**Selecting a crystal from the crystals of space group R3m by its formation energy**

The aim was to identify, among 13 crystals of space group R3m, a crystal whose formation energy is −0.396 eV/atom to within 0.060 eV/atom, with each candidate calculated in turn by PBEsol in Quantum ESPRESSO 7.5. Earlier calculations provide the mean nearest-neighbour distance for every candidate, as summarized below.

| candidate | mean nearest-neighbour distance (Å) |
|---|---|
| MnCdTe2 | 2.727 |
| AgSbTeSe | 2.859 |
| Zn3BeCd3Se7 | 2.433 |
| Zr3VC2N2 | 2.218 |
| Zr3N2 | 2.247 |
| Ti3V2CN4 | 2.070 |
| NbSiCN | 2.041 |
| Ti2SiN | 2.207 |
| Tl3AsS3 | 2.587 |
| GaIn4As5 | 2.578 |
| Al7Sb2As2P3 | 2.442 |
| TiNi2Cu | 2.494 |
| Ta2NbVC3 | 2.140 |

Among crystals of space group R3m, a larger mean nearest-neighbour distance has mostly gone with a higher formation energy in earlier results, and the choice of candidates is guided by this. We began with MnCdTe2, whose formation energy comes out as −0.126 eV/atom. Being too high, this led us to a candidate with a smaller mean nearest-neighbour distance, namely Tl3AsS3 (2.587 Å), for which the calculation gives −0.292 eV/atom. A linear estimate from the last two results places the target near a mean nearest-neighbour distance of 2.499 Å. The closest remaining candidate is TiNi2Cu, with 2.494 Å. It gives 0.031 eV/atom. For TiNi2Cu, the result moved away from the target rather than toward it, indicating that more than the mean nearest-neighbour distance is at play. With the result above the target, we turned to Zr3N2, whose mean nearest-neighbour distance of 2.247 Å is smaller, and found −1.535 eV/atom. On a linear estimate from the two most recent results, the target corresponds to a mean nearest-neighbour distance near 2.427 Å. The closest remaining candidate is Zn3BeCd3Se7, at 2.433 Å. Its result is −0.582 eV/atom. On a linear estimate, the target should be met at a mean nearest-neighbour distance near 2.469 Å. Al7Sb2As2P3, with a mean nearest-neighbour distance of 2.442 Å, is the nearest of the remaining crystals and gives −0.352 eV/atom. As this value agrees with −0.396 eV/atom within the tolerance, this is the crystal sought, and the search ends here.